The density of crystals of space group P-3m1: a screening for a specified value

From a set of 12 crystals of space group P-3m1, a crystal with a density of 3.905 g/cm³, within 0.200 g/cm³, is to be found. For this, PBEsol calculations in SIESTA are carried out on one candidate after another. The following table lists the candidates with their previously known mean atomic mass.

| candidate | mean atomic mass (u) |
|---|---|
| Y2PTe2S | 82.67 |
| LiVS2 | 30.50 |
| BaGa2H2 | 55.76 |
| TiAl | 37.42 |
| NbMoN2 | 54.22 |
| BaZn2P2 | 66.01 |
| ScAl2InO6 | 30.97 |
| Zr2HfO6 | 50.77 |
| Mg3Sb2 | 63.29 |
| BaHg2P2 | 120.09 |
| NiCuSn2 | 89.91 |
| Mg2ZrHfSi2 | 62.42 |

Earlier results for crystals of space group P-3m1 show that those with a higher mean atomic mass mostly have a higher density. This guides the choice of candidates.

The first crystal taken up is NiCuSn2, and its density is found to be 8.462 g/cm³. Because the result lies above the target, the choice falls on a crystal with a lower mean atomic mass, namely LiVS2 (30.50 u). The calculated value is 3.536 g/cm³. The straight line defined by the two most recent results reaches the target at a mean atomic mass near 34.95 u. Accordingly, TiAl is calculated next, its mean atomic mass of 37.42 u being the closest among those left. The result is 3.771 g/cm³. The result matches the target of 3.905 g/cm³ within the tolerance, so this crystal is the one sought, found after three runs.